Reaching a target minimum direct gap in ScF3 (ReO3 type) by varying the strain along [110] under uniaxial stress

We want the strain along [110] under uniaxial stress at which ScF3 (ReO3 type) has a minimum direct gap of 6.83 eV. A deviation of up to 0.01 eV is acceptable. The calculations use LDA in SIESTA 5.4.2. Runs are available only at -3, -2, -1 and 0 %.

The starting point is 0 %. There the value is 6.91 eV.

The search starts at the edge of the range of settings. That first value is already too high. So every remaining candidate lies on one side. Next comes -1 %. The result is 6.88 eV.

Fitting a straight line to the last two runs gives about -2.7 %. So the next run is at -3 %. It gives 6.77 eV.

Draw a straight line through the last two results. It meets the target near -1.9 %. We run the nearest setting, -2 %, and get 6.83 eV.

The result is close enough to 6.83 eV. The search is complete after four runs.

Below, each run appears once, in the order in which it was made.

| strain (%) | minimum direct gap (eV) |
|---|---|
| 0 | 6.91 |
| -1 | 6.88 |
| -3 | 6.77 |
| -2 | 6.83 |